Formation energy among crystals of space group P6_3/mmc that contain nickel

The task is to find a crystal with a formation energy of -0.534 eV/atom, within 0.020 eV/atom, among 8 crystals of space group P6_3/mmc that contain nickel. The formation energy of each candidate is computed separately with HSE06 in the unnamed code.

Earlier calculations give the following values of mean nearest-neighbour distance for the candidates.

\begin{tabular}{lr}
\hline
candidate & mean nearest-neighbour distance (Å) \\
\hline
ZrNi2Sn & 2.60 \\
Nb2Al3Ni & 2.56 \\
ZrNi2Sb & 2.59 \\
SrNiS3 & 2.45 \\
ZrInNi2 & 2.60 \\
Ta2Al3Ni & 2.57 \\
ZrAlNi2 & 2.50 \\
BaNiS3 & 2.47 \\
\hline
\end{tabular}

The choice is guided by a trend seen in earlier results for crystals of space group P6_3/mmc that contain nickel: a larger mean nearest-neighbour distance mostly comes with a higher formation energy.

The first candidate is ZrAlNi2. Its formation energy comes out as -0.662 eV/atom. The result is below target, so a larger mean nearest-neighbour distance is called for. Nb2Al3Ni has 2.56 Å and comes out at -0.591 eV/atom. The result falls short of the target. We therefore choose Ta2Al3Ni, whose mean nearest-neighbour distance is larger (2.57 Å), and obtain -0.546 eV/atom. The search therefore ends with this crystal.